Substitution energy as a selection criterion for point defects in crystals that contain gallium

Among 9 point defects in crystals that contain gallium we look for a crystal whose substitution energy is -0.39 eV to within 0.08 eV. Each candidate is calculated separately with PBEsol, using the unnamed plane-wave code. Values of change in volume per atom, known from earlier calculations, are as follows for each candidate.

| candidate | crystal structure | defect | change in volume (%) |
|---|---|---|---|
| AlGaIn2As2P2 | Cm | Pb-doped, cell of 32 atoms | 1.440 |
| GaAlN2 | Cm | Cd-doped, cell of 36 atoms | 2.406 |
| Al2Ga2SbAs3 | Amm2 | Si-doped, cell of 48 atoms | 0.160 |
| MgGa2SiN4 | I-42m | In-doped, cell of 40 atoms | 1.634 |
| VGaC2 | Cm | Ge-doped, cell of 40 atoms | -0.244 |
| Ti2GaC | P6_3/mmc | Sn-doped, cell of 32 atoms | 1.099 |
| AlGa2SbAs2 | P3m1 | Cd-doped, cell of 24 atoms | 0.879 |
| Ga3SbAs2 | P3m1 | Sn-doped, cell of 24 atoms | -0.220 |
| GaInO3 | P6_3/mmc | Al-doped, cell of 40 atoms | -2.232 |

The choice is guided by a trend seen in earlier results for point defects in crystals that contain gallium: where the change in volume per atom is larger, the substitution energy is mostly higher.

First, Sn-doped Ga3SbAs2 is calculated, with a substitution energy of 0.51 eV. The last value is too high. Choosing a smaller change in volume per atom leads to Ge-doped VGaC2, with a change in volume per atom of -0.244 %, which gives -0.40 eV. This crystal is the one sought, and the search ends.